Which of 9 crystals of space group Aem2 had a lattice parameter b of 6.887 Å, within 0.060 Å? We calculated one candidate after another with PBEsol in Quantum ESPRESSO. The known mean atomic mass of all candidates is given below.

| candidate | mean atomic mass (u) |
|---|---|
| InCuO | 65 |
| CaIn2Se4 | 84 |
| SiGe5Sn2 | 79 |
| ZnIn2Se4 | 87 |
| GaCd2AgO4 | 58 |
| GaCd2AuO4 | 69 |
| In2HgSe4 | 107 |
| GaCuSiSe4 | 68 |
| MgGePb2N4 | 71 |

Earlier results for crystals of space group Aem2 showed that those with a higher mean atomic mass mostly had a larger lattice parameter b, and this guided the choice.

1. The first candidate was SiGe5Sn2, with a lattice parameter b of 8.263 Å.
2. The value exceeded the target, so we moved to a lower mean atomic mass and took GaCd2AgO4 (58 u), which gave 6.832 Å.

This was the crystal being looked for, and the search ended there.